Setting the band gap of LiI (wurtzite) by adjusting the biaxial strain in the (0001) plane

This search targets a band gap of 5.16 eV (within 0.01 eV) for LiI (wurtzite) by varying the biaxial strain in the (0001) plane. All runs use HSE06@PBE in GPAW. All structures were relaxed with PBE prior to the calculations reported here. I could only run calculations at -1.2, 0, +1.2 and +2.4 %, so the answer is restricted to these settings.

A first calculation at 0 % results in 5.25 eV. The value lies above the target. With only one point I cannot tell the direction, so I try -1.2 % next and obtain 5.27 eV. Since the last step went the wrong way, I run at +2.4 % on the other side and find 5.07 eV. Following a straight line through the last two runs, the target should lie near +0.8 %. The nearest available setting, +1.2 %, gives 5.16 eV. This is close enough to 5.16 eV to meet the tolerance, and I stopped there.